Calculations with PBE in the unnamed plane-wave code were run on one candidate at a time to find which of 12 crystals of space group R-3c had an elastic constant C44 of 87.1 GPa, within 2.0 GPa.

For each candidate, volume per atom was available from earlier calculations and is shown here.

| candidate | volume per atom (Å³) |
|---|---|
| Al2S3 | 17.55 |
| GaBO3 | 8.91 |
| AlBO3 | 8.16 |
| VBO3 | 9.10 |
| Ga2O3 | 10.06 |
| In2O3 | 13.24 |
| InBO3 | 10.88 |
| AlInO3 | 10.28 |
| Y2O3 | 14.78 |
| Sc2O3 | 11.89 |
| In2S3 | 22.93 |
| ScBS3 | 19.46 |

Among crystals of space group R-3c, a larger volume per atom had mostly gone with a lower elastic constant C44 in earlier results, and the choice was guided by this. In2O3 was calculated first and gave 55.5 GPa. To bring the value up toward the target, AlBO3 was taken next for its smaller volume per atom of 8.16 Å³. The result was 103.8 GPa. A straight line through the last two results put the target at a volume per atom of about 9.92 Å³. Of the remaining candidates, Ga2O3 came nearest, with 10.06 Å³, and it gave 70.9 GPa. A straight line through the last two results gave about 9.12 Å³ for the volume per atom at the target. The candidate left closest to this was VBO3, at 9.10 Å³, and it gave 86.3 GPa. With a result within the tolerance around the target of 87.1 GPa, this crystal was taken as the match after four runs.